At what strain along [110] under uniaxial stress does the volume per atom of PbS (rock salt) come to 25.69 Å³, within 0.01 Å³? Calculations with PBEsol in GPAW provide the answer. I could run the calculations only at the following settings: -0.5, 0, +0.5 and +1 %.

At -0.5 %, the first calculation yielded 25.56 Å³. The last result was too low, and because stretching a crystal usually gives it more volume, the following run used 0 %. It returned 25.60 Å³.

According to a linear estimate, the target lies at about +1.12 %. The run at +1 %, as close to this as the settings allow, gave 25.69 Å³. The result meets the target of 25.69 Å³ within the tolerance, which ended the search after three runs.